Here the task is to find the biaxial strain in the (001) plane that brings the strain normal to the plane of Ti3NbO8 (C2/m) to -2.68 %, with a tolerance of 0.30 %. The runs are done with PBE in VASP. Runs are possible at -2.4, -1.2, +1.2 and +2.4 %, and at no other settings.

At +1.2 % I obtain -1.45 %.

The current result is too high. I use the fact that a crystal that is stretched in a plane usually gets thinner across it, so +2.4 % is the natural next step. It gives -2.87 %.

This is near enough to -2.68 %, and the search is finished.

An interpolation between the runs puts the exact value of -2.68 % at about +2.24 %.